Selecting a candidate by band gap from crystals that contain lithium

Question: which of 10 crystals that contain lithium has a band gap of 1.9 eV, within 0.1 eV? The band gap is calculated for one candidate at a time with PBE in FLEUR MaX-R8.1. Structures used here had been relaxed beforehand with r2SCAN. Each candidate's mean atomic mass is available beforehand, as listed here.

| candidate | structure | mean atomic mass (u) |
|---|---|---|
| LiZnSb | P4/nmm | 65 |
| LiZnSb | P6_3mc | 65 |
| Li3Sb | P6_3/mmc | 36 |
| NaLi3H4 | Pmmm | 6 |
| LiAsSe2 | C2/m | 60 |
| LiHgCl3 | cubic perovskite | 63 |
| LiCuCl2 | R-3m | 35 |
| Li3SbS4 | I-43m | 34 |
| BaLi2 | P6/mmm | 50 |
| Li3AuO | Pm-3m | 47 |

Among crystals that contain lithium, a higher mean atomic mass has mostly gone with a smaller band gap in earlier results, and the search uses this as a guide.

1. A first calculation for LiHgCl3 returns 0.0 eV.
2. With the result too low, the search moves to Li3SbS4, whose mean atomic mass is 34 u, a lower value. It yields 1.9 eV.

Target of 1.9 eV met. This crystal is the one the search was after.